This entry identifies which of 10 sheets that contain tin has an energy above the bulk of 0.437 J/m², within 0.010 J/m². It calculates the energy above the bulk for one candidate at a time with LDA in CP2K.

Earlier calculations provide the mean nearest-neighbour distance of every candidate. The table shows these values.

| candidate | form | mean nearest-neighbour distance (Å) |
|---|---|---|
| SnSe2 | 4 layers | 2.6968 |
| VSnS4 | single layer | 2.3784 |
| Ti3SnSe8 | 2 layers | 2.5350 |
| Sn2SeS3 | single layer | 2.5712 |
| SnSeS | 5 layers | 2.6141 |
| ZrTiSn2S8 | single layer | 2.4422 |
| CdSn3O4 | single layer | 2.1501 |
| PbSnS2 | 3 layers | 2.5917 |
| Sn2BiSb3Te8 | 2 layers | 3.0266 |
| SnPbO2 | 2 layers | 2.2319 |

The search relies on a trend from earlier results for sheets that contain tin: where the mean nearest-neighbour distance is larger, the energy above the bulk is mostly lower.

A calculation for Sn2SeS3, the first candidate, gives an energy above the bulk of 0.223 J/m².

Too low. A candidate with a smaller mean nearest-neighbour distance follows, namely CdSn3O4 at 2.1501 Å, and yields 0.549 J/m².

A linear estimate from the last two results places the target near a mean nearest-neighbour distance of 2.2948 Å. The closest candidate left is SnPbO2, at 2.2319 Å, which yields 0.336 J/m².

After three runs, the search stops with no crystal found. The results and the guiding rule give the wanted crystal a mean nearest-neighbour distance between 2.1501 Å and 2.2319 Å, yet none of the untried candidates lies there. SnPbO2 comes closest, with 0.336 J/m².